Here is the question. At which share of Cs replaced by K does the lattice parameter c of Cs2PdCl4 (P4/mmm) reach 4.07 Å, within 0.03 Å? We answer it with PET-OMAD-S calculations in UPET. Nothing between the listed points is computed. The available settings are 0, 25, 50, 75 and 100 %.

The search begins at 25 %, which gives 4.48 Å. Too high. With only one point, the direction is unclear. A second run at 75 % gives 4.24 Å.

The trend is right. We just need more of it, so we run at 100 %. That gives 4.09 Å. That result falls inside the tolerance. The search ends here, with three runs in total.